**Search for the share of S replaced by Te that sets the mean nearest-neighbour distance of LaSO (Cmce)**

We determine, with MACE-MPA-0 calculations in MACE 0.3.16, the share of S replaced by Te that brings the mean nearest-neighbour distance of LaSO (Cmce) to 2.5116 Å within 0.0200 Å. The available settings are limited to 0, 25, 50, 75 and 100 %.

The search begins at 75 %, with a result of 2.4747 Å.

Being below the target, this result alone does not show which way to move. A run at 25 % gives 2.3495 Å.

A straight line through the two latest runs meets the target at roughly 90 %. The next run is therefore at 100 %, the nearest available setting, giving 2.5686 Å.

Since 2.5116 Å falls between the results for the neighbouring settings 75 % and 100 %, and neither result is within the tolerance, no setting is accepted. The closest is 75 %, with 2.4747 Å. A straight line through both results meets the target at about 85 %.